Crystals of four elements: picking one by its effective hole mass

Which of these 11 crystals of four elements has an effective hole mass of 0.34 mₑ, within 0.02 mₑ? We find out by running LDA in VASP 6.6.1 on one candidate at a time. Before these calculations, we relax the crystal structures with a different method, PBE+D3(BJ). Earlier calculations tell us the minimum direct gap of all the candidates. Let us write them down.

```json
[
  {"candidate": "Bi2PICl2 (Pmn2_1)", "minimum direct gap (eV)": 0.97},
  {"candidate": "LiAuIBr (P3m1)", "minimum direct gap (eV)": 0.50},
  {"candidate": "ZrGePb2O6 (Pmm2)", "minimum direct gap (eV)": 2.08},
  {"candidate": "ScSb3Te4Se2 (Pm)", "minimum direct gap (eV)": 0.56},
  {"candidate": "ZrHfSn2S8 (Pm)", "minimum direct gap (eV)": 1.04},
  {"candidate": "LuTlAsCl (R3m)", "minimum direct gap (eV)": 2.14},
  {"candidate": "Cu2WSe2S2 (Fmm2)", "minimum direct gap (eV)": 1.30},
  {"candidate": "NaBiAsBr (R3m)", "minimum direct gap (eV)": 0.95},
  {"candidate": "ZrHf2Se3S3 (Cm)", "minimum direct gap (eV)": 0.64},
  {"candidate": "WMoSe2S2 (Pm)", "minimum direct gap (eV)": 1.38},
  {"candidate": "WMoSe2S2 (P-6m2)", "minimum direct gap (eV)": 1.20}
]
```

Earlier results for crystals of four elements show that those with a larger minimum direct gap mostly have a larger effective hole mass. We use that to pick which candidate to try.

First up is NaBiAsBr. It comes out at 0.41 mₑ.

That is too high, so we pick a crystal with a smaller minimum direct gap: ScSb3Te4Se2, at 0.56 eV, which gives 0.13 mₑ.

Too low. We move to a larger minimum direct gap and take ZrHf2Se3S3, whose minimum direct gap is 0.64 eV. It gives 0.33 mₑ.

This crystal meets 0.34 mₑ, and we need to look no further.